Searching crystals that contain silver for a target volume per atom

Which of 13 crystals that contain silver has a volume per atom of 16.285 Å³, within 0.700 Å³? The volume per atom is calculated for one candidate at a time with PET-OMAD-S in UPET. The search is guided by the mean atomic mass, which is known for each candidate and listed here.

```
candidate,mean atomic mass (u)
Rb3Ag3Bi2 (P-6m2),125
Zn3CdCu4Ag4 (Pmm2),83
BaNbAg2Sb4 (P4mm),117
AgPb (P4/mmm),158
SrAg (P4/mmm),98
GaAg2Si2B (P-6m2),59
Mg3Ag5 (C222),77
AgI (wurtzite),117
KAgB2H8 (P3m1),15
Ga2CuAgSe4 (I-42m),78
KAgSb2S4 (C2),65
Mg4AgAu3Sb4 (P-43m),107
CoAg2Sn (P4/nmm),98
```

For crystals that contain silver, earlier results indicate that the volume per atom is mostly larger where the mean atomic mass is higher. The search uses this to decide which candidate to try. Starting with Mg4AgAu3Sb4, the calculated volume per atom is 22.464 Å³. Because the value is too high, the search turns to Mg3Ag5, which has a lower mean atomic mass (77 u). The calculation gives 17.288 Å³. By a straight line through the two latest results, the target lies near a mean atomic mass of 71 u. So next is KAgSb2S4, at 65 u: 26.075 Å³. The result for KAgSb2S4 moved away from the target, against the rule of thumb, so the mean atomic mass is not all that decides the outcome. The search continues. Since the value is too high, a candidate with a lower mean atomic mass is chosen next. This is KAgB2H8, whose mean atomic mass is 15 u, and its result is 12.780 Å³. Since the value is too low, a candidate with a higher mean atomic mass is chosen next. This is GaAg2Si2B, whose mean atomic mass is 59 u, and its result is 16.099 Å³. This value matches 16.285 Å³ within the tolerance, so this crystal is the one that was looked for.